At which thickness of a film with (111) faces does the minimum direct gap of Cu2O (Pn-3m) come to 0.570 eV, within 0.005 eV? Calculations with WC, run in GPAW, are used to answer this. The crystal structures had been relaxed with a different method, r2SCAN, before these calculations. No settings other than 4.9, 7.3, 9.8 and 12.2 Å are available for runs.

The first run is made at 12.2 Å. Result: 0.483 eV. The result from the first run, made at one end of the settings, is too low. The search is thus confined to one side, and 7.3 Å follows. The value obtained is 0.570 eV. The target is reached within the tolerance, and the search is stopped.